Calculations with PBEsol in GPAW are used to find the share of Ge replaced by Si at which the density of HfRhGe (P-62m) comes to 12.00 g/cm³, within 0.08 g/cm³. The choice of setting is confined to 0, 33.3, 66.7 and 100 %, as runs cannot be performed anywhere else.

A first run was made at 66.7 %, giving 11.46 g/cm³. The result is too low. Since one run does not show which way to go, a second run was made at 33.3 %, giving 11.78 g/cm³.

The linear estimate based on the last two runs is about 10 %. Since 0 % is the nearest available setting, it was chosen, giving 12.16 g/cm³. Neither 0 % nor 33.3 % gives a result within the tolerance, although the target of 12.00 g/cm³ lies between their results and no setting exists between them. The setting 0 % comes closest, with 12.16 g/cm³. A linear estimate puts the target at about 14 %.